In this example, runs with SevenNet-0+D3(BJ) in SevenNet 0.13.0 are made at different settings of biaxial strain in the (100) plane until the density of YNbSi2O8 (I-4) lies within 0.006 g/cm³ of 5.067 g/cm³. Runs can be carried out at -0.75, 0, +0.75 and +1.5 %, and at no other setting.

The search starts at +0.75 %. The result there is 4.977 g/cm³. So far the value is too low. It is known that stretching a crystal usually lowers its density. The search therefore moves to 0 %, with the result 5.020 g/cm³. A straight line through the last two points puts the target near -0.82 %. We run at -0.75 %, the nearest available setting, and obtain 5.064 g/cm³. Since this value is within the tolerance, no further run is needed. In total, the search took three runs.

All runs described above are collected in the following table in the order of execution.

```
strain (%)  density (g/cm³)
0.75                  4.977
0                     5.020
-0.75                 5.064
```